**Adjustment of the biaxial strain in the (0001) plane to reach a chosen volume per atom for Sc4AlN5 (R-3m)**

For Sc4AlN5 (R-3m), we look for the biaxial strain in the (0001) plane giving a volume per atom of 10.72 Å³, accepting results within 0.03 Å³. The calculations use PBE in the unnamed code. The workflow supports runs at the following settings only: -1, 0, +1 and +2 %.

Starting at 0 % gives a value of 10.88 Å³. Because stretching a crystal usually gives it more volume and the current value is too high, the workflow selects -1 % as the next setting. It returns 10.71 Å³. As this falls within the tolerance, the search is complete after two runs. Interpolated between runs, the exact value of 10.72 Å³ corresponds to about -0.94 %.